At which strain along [001] under uniaxial stress does the density of La4Cu2AgHgSb8 (I-42m) reach 7.835 g/cm³, within 0.005 g/cm³? This was determined with PBE calculations in VASP 6.6.1. Runs are restricted to -3, -2, -1 and 0 %.

The search begins at 0 %, where the result is 7.728 g/cm³. So far the result is too low, and stretching a crystal usually lowers its density. The search therefore moves to -1 %, where the value is 7.766 g/cm³. Next, -3 % is chosen as the available setting nearest to -2.8 %, where a straight line through the last two results meets the target. It gives 7.837 g/cm³. This lies within the tolerance, so the search ends here.